Matching a set band gap within crystals that contain yttrium

The target is a band gap of 1.304 eV, with a tolerance of 0.200 eV, among 13 crystals that contain yttrium. Each candidate is calculated in turn with r2SCAN in VASP. For each candidate, the volume per atom is already known from earlier calculations:

| candidate | structure | volume per atom (Å³) |
|---|---|---|
| Y3AlInN5 | Imm2 | 13.187 |
| YCo3 | R-3m | 14.649 |
| Y4Sb2S3 | P-6m2 | 27.626 |
| YScInN3 | Imm2 | 12.964 |
| YGa2 | P6/mmm | 20.827 |
| YScB4N6 | Cm | 8.319 |
| LaYTaNbO8 | P2 | 13.029 |
| Y2Ga3N5 | Immm | 11.752 |
| Y2Si | R-3m | 30.166 |
| Y2ScAl3N6 | P3m1 | 13.514 |
| YAlO3 | P6_3/mmc | 11.746 |
| CaYCu3S4 | P-43m | 22.324 |
| YCd2PC | P4mm | 20.238 |

The choice of candidates follows a pattern seen in earlier results for crystals that contain yttrium: a larger volume per atom mostly comes with a smaller band gap.

The search begins with YScInN3, which gives 1.613 eV. The result exceeds the target. Moving to a larger volume per atom, the next candidate is YCo3 (14.649 Å³), which gives 0.000 eV. The last two results, joined by a straight line, point to a volume per atom near 13.287 Å³. Next is Y3AlInN5, whose volume per atom of 13.187 Å³ is the closest remaining. The result is 1.356 eV. That makes it the crystal sought, and the search stops after three runs.